# Finding a crystal with the right maximum instantaneous d-shell moment among crystals that contain tellurium

Which of these 13 crystals that contain tellurium has a maximum instantaneous d-shell moment of 3.83 μB? We accept anything within 0.09 μB and check candidates one by one with PBEsol+DMFT calculations in w2dynamics. The geometry of each crystal comes from an earlier relaxation with r2SCAN+rVV10. The DMFT results are for the paramagnetic state at 600 K. The table below lists the maximum lasting d-shell moment for each candidate, taken from earlier calculations.

```
candidate          max. lasting moment of a d shell (μB)
ZrMoTe2S2 (P-6m2)                                  0.086
VTe2 (P6_3mc)                                      1.055
Nb2Te2SeS (P3m1)                                   0.304
V2TeSe2S (P3m1)                                    0.829
TiMoTe4 (P-6m2)                                    0.100
Mo2Te2SeS (P3m1)                                   0.092
Ti2TeSe2S (P3m1)                                   0.088
MnGeTe3 (R-3)                                      3.919
VTe2 (CdI2 type)                                   1.126
Ga2Fe2Te5 (P-3m1)                                  3.835
MoSnTe4 (P-6m2)                                    0.063
TiMoTe2S2 (P-6m2)                                  0.214
TiMoTe2S2 (P3m1)                                   0.174
```

For crystals that contain tellurium, earlier results suggest that a larger maximum lasting d-shell moment mostly goes with a larger maximum instantaneous d-shell moment. That tells us which candidate to try.

We begin with Nb2Te2SeS. The calculation gives 1.75 μB. As the result falls short of the target, Ga2Fe2Te5, with a larger maximum lasting d-shell moment of 3.835 μB, is calculated next and gives 3.88 μB. This result is close enough to 3.83 μB, which makes it the crystal we were after.